Finding the thickness of a film with (110) faces that gives SiO2 (I-42d) the wanted ionisation energy

Question: at which thickness of a film with (110) faces does SiO2 (I-42d) reach an ionisation energy of 7.77 eV, to within 0.03 eV? The answer comes from r2SCAN calculations run in VASP 6.6.1. Runs exist for 5.3, 7.1, 8.8 and 10.6 Å and for no other settings.

The first run, at 7.1 Å, gives 8.33 eV. The target is lower than that, but one point isn't enough to know which way to go. A run at 10.6 Å gives 8.45 eV. This step took the value further from the target, so the next run is at 5.3 Å, on the opposite side. The result is 7.77 eV. That result is within the tolerance, which ends the search.